Calculations with PW91 in FLEUR MaX-R8.1 seek the pressure at which the density of states near the Fermi level of Cs2BaZrS4 (P-3m1) equals 1.00 states/eV per atom, within 0.01 states/eV per atom. The crystal structures had been relaxed with PBE before these calculations. Calculations are available only at 0, 0.5, 1 and 2 GPa.

At 0 GPa, the first result is 1.04 states/eV per atom.

A result that is too high at an extreme setting leaves settings on one side only. The search therefore continued with 0.5 GPa. This run gave 1.00 states/eV per atom. This is close enough to the target. The search took two runs in all.